The question here is which of 11 crystals of space group P3m1 has a maximum zone-centre phonon frequency without LO shift of 336 cm⁻¹, within 20 cm⁻¹. We calculate the maximum zone-centre phonon frequency without LO shift for one candidate at a time with PET-MAD-S 1.6 in UPET. The mean atomic mass is already known for every candidate, as listed below.

```
candidate   mean atomic mass (u)
TaVSi                         87
AlGa3In2N6                    46
Si2GeSnC2                     45
Al3CuPt                       68
HfTi4NbC6                     45
AlCuAgIr                      98
Al3B3Sb5P                     63
GaIn5SbAs5                    95
Pb2SbI                       166
GaIn5SbP5                     77
CdHgTeS                      118
```

In earlier results for crystals of space group P3m1, the crystals with a lower maximum zone-centre phonon frequency without LO shift were mostly the ones with a higher mean atomic mass, so we use the mean atomic mass to guide the search. First up is GaIn5SbAs5, with a maximum zone-centre phonon frequency without LO shift of 246 cm⁻¹. To bring the value up, we choose a crystal with a lower mean atomic mass, namely GaIn5SbP5 (77 u). The result is 349 cm⁻¹. So this crystal matches within the tolerance, and the search stops here.